Search among 12 crystals of space group P-43m for a bulk modulus of 67 GPa (tolerance 4 GPa). Each candidate run separately, GFN1-xTB in tblite. Candidates with their mean nearest-neighbour distance, as calculated before:

| candidate | mean nearest-neighbour distance (Å) |
|---|---|
| Si3Ge4Sn | 2.48 |
| Ga3InAs4 | 2.49 |
| Al4As3P | 2.39 |
| Cu3AgCl4 | 2.41 |
| Ge3C5 | 1.76 |
| B4As3P | 2.02 |
| LiAg3Cl4 | 2.40 |
| B4SbP3 | 2.02 |
| Si5Sn3 | 2.47 |
| Ga3BAs4 | 2.29 |
| In3BP4 | 2.27 |
| Ga3InP4 | 2.45 |

Earlier results for crystals of space group P-43m show that a larger mean nearest-neighbour distance mostly goes with a lower bulk modulus. This guides the choice of candidates here.

First candidate: In3BP4. Bulk modulus: 79 GPa.

Too high, so the search moves to a larger mean nearest-neighbour distance. Ga3BAs4, with 2.29 Å, gives 69 GPa.

This is the crystal sought. Search closed.